### Which biaxial strain in the (010) plane gives Ta3Al5 (Pmmm) the wanted density

At which biaxial strain in the (010) plane does the density of Ta3Al5 (Pmmm) come to 8.51 g/cm³, within 0.01 g/cm³? This was answered with MACE-MPA-0 calculations in MACE 0.3.16. Runs were possible only at -1.2, 0, +1.2 and +2.4 %.

Run 1 was made at 0 % and gave 8.66 g/cm³.

It is known that stretching a crystal usually lowers its density. Because the current value was too high, +1.2 % was chosen next. It gave 8.58 g/cm³.

The last two results, joined by a straight line, pointed to about +2.3 %. The nearest setting was +2.4 %, which gave 8.51 g/cm³.

The tolerance was met at this point, and the search for 8.51 g/cm³ was complete.

The table below records every run from this study in the order it was carried out.

| strain (%) | density (g/cm³) |
|---|---|
| 0 | 8.66 |
| 1.2 | 8.58 |
| 2.4 | 8.51 |